The aim here is to find the biaxial strain in the (0001) plane that gives In2AuSn2Sb (R3m) a volume per atom of 26.74 Å³, within 0.06 Å³. All runs use PBEsol, in VASP. The calculations cover only the settings -1.2, 0, +1.2 and +2.4 %.

Starting at 0 %, the value is 26.94 Å³.
So far the value is too high. It is known that stretching a crystal usually gives it more volume. The search therefore moves to -1.2 %, which gives 26.62 Å³.
Between -1.2 % and 0 % there is no further setting. The target of 26.74 Å³ falls between their results, but neither lies within the tolerance. So the search stops here. The closer one is -1.2 %, giving 26.62 Å³. A linear estimate places the target at about -0.8 %.